# A crystal with a set ionisation energy, chosen from films with (11-20) faces

This section searches 11 films with (11-20) faces for one whose ionisation energy is 2.86 eV, within 0.10 eV. Each candidate is calculated in turn with HSE06 in VASP. The calculations start from structures that had been relaxed beforehand with PBE. The table below collects the band gap of the candidates, as found in earlier calculations.

| candidate | crystal structure | film | band gap (eV) |
|---|---|---|---|
| GeSnTeSe(11-20) | R3m | 6.4 Å | 0.947 |
| AlGaPN(11-20) | P3m1 | 5.3 Å | 1.911 |
| Al2SbAs(11-20) | R3m | 10.6 Å | 1.145 |
| Al2PN(11-20) | R3m | 6.9 Å | 2.201 |
| K4BeAsP(11-20) | R3m | 8.5 Å | 0.712 |
| In2BiSb(11-20) | R3m | 4.8 Å | 1.422 |
| AlN(11-20) | wurtzite | 9.4 Å | 4.167 |
| InSb(11-20) | wurtzite | 7.0 Å | 1.263 |
| CdHg2Te2S(11-20) | P3m1 | 9.1 Å | 1.561 |
| Ca2HN(11-20) | P-3m1 | 7.0 Å | 1.415 |
| NaGeN(11-20) | P6_3mc | 9.3 Å | 1.611 |

Since earlier results for films with (11-20) faces show a larger band gap mostly going with a higher ionisation energy, the band gap is used to guide the choice.

The search starts with NaGeN(11-20), which gives an ionisation energy of 3.56 eV.

This is above the target, and GeSnTeSe(11-20) is chosen next for its smaller band gap of 0.947 eV. It yields 5.06 eV.

The result for GeSnTeSe(11-20) moved away from the target, against the rule of thumb, so the band gap is not all that counts. The search continues. With the value too high, a candidate with a smaller band gap follows. K4BeAsP(11-20), whose band gap is 0.712 eV, gives 2.95 eV.

The target is reached with K4BeAsP(11-20), at 2.95 eV. In total, three runs were made.